## Search for the pressure that gives AlCo (CsCl type) the wanted Fermi velocity

Calculations with PBE (GPAW 26.7.0) were used to establish which pressure brings the Fermi velocity of AlCo (CsCl type) to 2.935 ×10⁵ m/s, with a tolerance of 0.010 ×10⁵ m/s. Only the settings 0, 3, 6 and 9 GPa were accessible in the calculations.

At 0 GPa, the initial value is 2.793 ×10⁵ m/s. Here the opening run sat at a limit of the range and came out too low. The search therefore turns to the remaining side, where 6 GPa gives 2.901 ×10⁵ m/s.

The linear estimate based on the last two runs is about 7.9 GPa. Running at the nearest available setting, 9 GPa, yields 2.953 ×10⁵ m/s. Between the adjacent settings 6 GPa and 9 GPa the results enclose 2.935 ×10⁵ m/s without either lying within the tolerance. A linear estimate between them gives about 8.0 GPa. The closest of the computed results is 2.953 ×10⁵ m/s, obtained for 9 GPa.

Below, the complete set of runs described in this section is given in the sequence in which they were made.

| pressure (GPa) | mean Fermi velocity (×10⁵ m/s) |
|---|---|
| 0 | 2.793 |
| 6 | 2.901 |
| 9 | 2.953 |